Calculations with PBEsol in SIESTA show at which biaxial strain in the (111) plane the mean nearest-neighbour distance of SrGeO3 (cubic perovskite) comes to 2.0275 Å, within 0.0020 Å. Only the settings -3.6, -2.4, -1.2 and 0 % are available for runs.

We start at -2.4 %. The result is 2.0444 Å. The value so far is too high. It is known that stretching a crystal usually moves its atoms apart. The next run therefore used -3.6 % and gave 2.0287 Å. This matches the target within the tolerance, so the search ends after two runs.